Search over pressure for TiPt (CsCl type), target Fermi velocity 4.13 ×10⁵ m/s within 0.01 ×10⁵ m/s, using PBEsol in SIESTA. The settings are limited to 0, 3, 6 and 9 GPa.

Start at 0 GPa, giving 3.97 ×10⁵ m/s.

Value too low at the extreme setting of the first run. That leaves settings on one side only. Next: 3 GPa, giving 4.03 ×10⁵ m/s.

A straight line through the last two runs reaches the target near 8.0 GPa. The nearest available setting is 9 GPa, which gives 4.13 ×10⁵ m/s.

That meets the target of 4.13 ×10⁵ m/s within tolerance after three runs. Search complete.